# Density across crystals that contain copper: finding a crystal with a set value

Among 11 crystals that contain copper, we search for one with a density of 9.0 g/cm³ within 0.2 g/cm³, calculating each candidate separately with PBEsol in the unnamed code. The candidates, with their known mean atomic mass, are:

| candidate | structure | mean atomic mass (u) |
|---|---|---|
| TiAlCu | I4mm | 46 |
| InCuAuSn | P3m1 | 124 |
| CuPdSn | I4/mmm | 96 |
| Al5Cu | I4/mcm | 33 |
| Y2CuO4 | I4/mmm | 44 |
| In4CuAu | P4/mmm | 120 |
| TiCuO2 | R3m | 36 |
| In2Cu3Ag | P3m1 | 88 |
| Cu2AgSn | Cmcm | 88 |
| Cs2NaCuO2 | C2/m | 64 |
| Cu2PtO4 | I4_1/a | 55 |

Among crystals that contain copper, earlier results show that the density is mostly higher where the mean atomic mass is higher. This rule guides the search.

We begin with TiCuO2 and obtain 6.0 g/cm³.

To bring the value up, the next candidate has a higher mean atomic mass: Cs2NaCuO2 (64 u). It returns 3.6 g/cm³.

Against the rule of thumb, the result for Cs2NaCuO2 moved away from the target, so mean atomic mass is not all that counts. The search continues. As the value falls short of the target, the next candidate should have a higher mean atomic mass. This is InCuAuSn, at 124 u, which gives 10.3 g/cm³.

The last two results, joined by a straight line, point to a mean atomic mass of about 112 u. Nearest among those left is In4CuAu (120 u), which yields 9.1 g/cm³.

Here we have found the crystal in question, and no further run is needed.